**Searching among crystals of four elements for a wanted band gap**

Which of 11 crystals of four elements has a band gap of 1.10 eV, within 0.10 eV? To find out, I calculated the band gap for one candidate at a time. I used PBE in Quantum ESPRESSO. We begin with known values. The following table gives the formation energy of each candidate from earlier calculations.

```
candidate    structure  formation energy (eV/atom)
Ta2V2CN3          P3m1                     -0.8833
Mg4PTe2Br         Pmm2                     -0.8316
KScTi2O6          Amm2                     -2.8818
Ni3PdSi2Ge2         Pm                     -0.3899
Zn2SiSnO6           Cm                     -1.6721
Mg2Zn5CdS8         R3m                     -0.9297
TaCu3Te2S2        Cmm2                     -0.4331
HfTiPb2O6          R3m                     -2.3907
GaMo4P2C         P-3m1                     -0.2570
Al8GaInAs10         Cm                     -0.4412
LaYSc2O6           R32                     -3.4567
```

The choice of candidate follows earlier results. For crystals of four elements, the band gap mostly falls as the formation energy rises.

I started with Zn2SiSnO6. The calculation gives 1.92 eV. This is too high. The next choice is Mg2Zn5CdS8, which has a higher formation energy of -0.9297 eV/atom. Its result is 1.70 eV. The last result is above the target. So I looked for a higher formation energy. Ni3PdSi2Ge2 has a formation energy of -0.3899 eV/atom and gives 0.00 eV. Following a linear estimate, the target should lie at a formation energy of about -0.7392 eV/atom. No remaining crystal is closer to this than Mg4PTe2Br, at -0.8316 eV/atom. Its result is 1.32 eV. The value lies above the target. A crystal with a higher formation energy is therefore next. This is Al8GaInAs10, at -0.4412 eV/atom. The result is 1.17 eV. The target of 1.10 eV is met within the tolerance. The search over crystals took five runs.